Adjusting strain along [001] under uniaxial stress to reach a specified transverse strain in Pb2TeSe (P4mm)

The aim is to find the strain along [001] under uniaxial stress at which Pb2TeSe (P4mm) has a transverse strain of -0.071 %, within 0.010 %. Each run is a MACE-MPA-0 calculation in MACE 0.3.16. Only the settings -1, -0.5, +0.5 and +1 % are available for runs.

The search begins at -1 %, which gives 0.146 %.

Because a crystal that is stretched in one direction usually shrinks across it, a value that is too high calls for a move toward +0.5 %. That run gives -0.069 %.

This matches the target within tolerance. Two runs in total.